Calculations with PET-OMAD-S in UPET 0.3.1 were used to find the share of S replaced by Te that brings the lattice parameter c of PtS (P4_2/mmc) to 6.759 Å within 0.040 Å. The computed settings are restricted to 0, 25, 50, 75 and 100 %.

The first run, at 25 %, gives 6.316 Å. This is below the target. A single run does not show which direction to take, so a second run was made at 50 %, giving 6.584 Å.

A straight line through the last two runs reaches the target at about 66 %. The nearest available setting is 75 %, which gives 6.743 Å. This value lies within the tolerance of the target, and the search stops here.